A formation energy of -2.2626 eV/atom, to within 0.1000 eV/atom, is wanted from among 9 crystals that contain lanthanum. The formation energy is worked out in Quantum ESPRESSO with PBE, one crystal at a time. The mean atomic mass of each candidate is already known and is listed below.

| candidate | mean atomic mass (u) |
|---|---|
| La2LuAlO6 (Pm) | 58 |
| La2GaCd (Amm2) | 115 |
| NaLaZr2O6 (Fm-3m) | 44 |
| La2InCu2 (P4/mbm) | 104 |
| Cs3La3Si2Br4 (Cc) | 99 |
| LaY2S3 (Immm) | 69 |
| LaYSc2O6 (P4/mmm) | 41 |
| LaTaSn2O6 (C2/m) | 65 |
| La6SnPb (P4/mmm) | 145 |

Among crystals that contain lanthanum, a higher mean atomic mass has mostly gone with a higher formation energy in earlier results. The search uses this as a guide, within crystals that contain lanthanum. The search starts with LaY2S3, whose formation energy comes out at -2.0627 eV/atom. That is too high, so next comes a crystal with a lower mean atomic mass: La2LuAlO6, at 58 u. It gives -3.3134 eV/atom. Linear estimate from the last two results: a mean atomic mass of about 67 u. The closest remaining candidate is LaTaSn2O6, at 65 u. It gives -2.2733 eV/atom. This is the crystal that was looked for, so the search ends here.